Here we ask which of 13 crystals of four elements comes within 0.03 Å of a mean nearest-neighbour distance of 1.92 Å. Calculations with PET-OMat-S in UPET are run for one candidate after another. The following table gives the known mean atomic mass for every candidate.

| candidate | structure | mean atomic mass (u) |
|---|---|---|
| LaLuAl2O6 | P4/mmm | 46 |
| Ba2MnNiO6 | P4/mmm | 48 |
| AlGaIn2Sb4 | Pmm2 | 102 |
| Al2Ga2PN3 | Fmm2 | 33 |
| AlFe6AsN2 | I-42m | 46 |
| Hg2Pb2Se3S | Pm | 136 |
| Y2Al3GaN6 | P1 | 34 |
| Ti2NiCuO6 | R3 | 31 |
| YAl2BN4 | Pm | 26 |
| Y2AlInN4 | P3m1 | 47 |
| Ti4P2IBr | P-6m2 | 58 |
| WMoAs2P2 | Cm | 82 |
| Ga3SbTe5Se | Cm | 105 |

Earlier results show that, for crystals of four elements, the mean nearest-neighbour distance is mostly larger where the mean atomic mass is higher. This is the rule we use to pick candidates.

First up is Hg2Pb2Se3S. Its mean nearest-neighbour distance is 2.74 Å.

That is too high, so next we take a crystal with a lower mean atomic mass: Ti4P2IBr, whose mean atomic mass is 58 u. It gives 2.57 Å.

The value lies above the target, so we turn to YAl2BN4, whose mean atomic mass of 26 u is lower. It comes out at 1.72 Å.

A straight line through the last two results puts the target at a mean atomic mass of about 34 u. Of the candidates left, Y2Al3GaN6 comes nearest (34 u), and it gives 1.97 Å.

We are too high, which points to a crystal with a lower mean atomic mass. With 31 u, Ti2NiCuO6 fits, and it gives 1.92 Å.

This crystal matches the target of 1.92 Å, so the search ends after five runs.